Which of 13 crystals of space group R3m has a band gap of 2.90 eV, within 0.10 eV? The band gap is calculated one candidate at a time with HSE06+D3(BJ) in VASP 6.6.1. Before these calculations, all structures had been relaxed with PBEsol.

The candidates and their known mean atomic mass are listed here.

```
candidate    mean atomic mass (u)
InBAs2                       68.9
In2AsP                       83.9
Al3In2As2P3                  55.3
AlInAs2                      72.9
In4SbAs2P                    95.2
Li2Ag2BrCl3                  52.0
GaInSb2                     107.0
CdHgTeSe                    129.9
Al3InAs4                     61.9
SiC                          20.0
In2CS                        68.4
InAlSb2                      96.3
Cs3Rb5O4                     74.2
```

For crystals of space group R3m, a higher mean atomic mass mostly goes with a smaller band gap. The choice of candidate follows this.

The search begins with CdHgTeSe. The calculated band gap is 0.17 eV. To bring the value up, a crystal with a lower mean atomic mass is chosen. This is In2CS (68.4 u), which gives 0.41 eV. Too low. Next is SiC, whose mean atomic mass is lower at 20.0 u. The result is 2.90 eV. This crystal is the one that was looked for.